Candidates are calculated one after another until one has a band gap of 0.16 eV, within 0.04 eV. The pool holds 10 crystals that contain arsenic. The method is PBEsol in Elk 10.4.9. The crystal structures had been relaxed beforehand with r2SCAN.

Already known for all candidates is the mean atomic mass. It appears in the table.

| candidate | structure | mean atomic mass (u) |
|---|---|---|
| GaAs | wurtzite | 72.32 |
| NaMgAs | P4/nmm | 40.74 |
| CaMg2AsP | P3m1 | 38.92 |
| CdAs2 | I4_122 | 87.42 |
| Sr3BiAs | Pm-3m | 109.35 |
| In2AsP | P-4m2 | 83.88 |
| Ba2AuAs | Heusler | 136.64 |
| B2SbAs | R3m | 54.58 |
| NbRuAs | half-Heusler | 89.63 |
| InAs | wurtzite | 94.87 |

Among crystals that contain arsenic, a higher mean atomic mass mostly goes with a smaller band gap. This rule comes from earlier results. It is used to pick the next candidate. For GaAs, the first candidate, the band gap is 0.39 eV. This is above the target. The next candidate should have a higher mean atomic mass. The choice is CdAs2 (87.42 u), which gives 0.18 eV. This is the crystal sought. The search stops after two runs.